Among 13 crystals of space group P-4m2, one with an effective hole mass of 1.41 mₑ is wanted. Results within 0.05 mₑ count as a match. The effective hole mass comes from r2SCAN calculations in the unnamed plane-wave code, done for one candidate after another.

We begin with known values. The following table gives the band gap of each candidate from earlier calculations.

```
candidate,band gap (eV)
ZnGeP2,0.45
YTaO4,2.86
LuNbO4,1.76
LiAl3As2Se2,2.26
GaInAsP,0.86
Sc3AgAs2Se2,1.35
Al3GaIn2P6,1.89
LuYNi2Sb2,0.34
Al3AsP2,1.68
Al3AuAs2Se2,1.04
ZnCdTe2,1.35
Cd2TeSe,0.92
MgZn2PbTe4,1.06
```

Among crystals of space group P-4m2, a larger band gap mostly goes with a larger effective hole mass. This is known from earlier results. It helps us choose the next candidate.

The first candidate is Al3GaIn2P6. Its effective hole mass comes out as 0.29 mₑ. The last result is below the target. So I looked for a larger band gap. YTaO4 has a band gap of 2.86 eV and gives 1.39 mₑ. The target of 1.41 mₑ is met within the tolerance. The search over crystals took two runs.